For Co4Ni4Si3Ge (Pm) I look for the strain along [010] under uniaxial stress that brings the uniaxial stress to -2.13 GPa, give or take 0.40 GPa, using PET-OMat-S in UPET. I can only run the calculations at -2, -1, +1 and +2 %.

First run at +2 %: 4.58 GPa.

The value so far is too high. Since more stretching needs more tensile stress, I moved to -1 %, which gives -2.00 GPa. That is within the tolerance, so I stop here after two runs.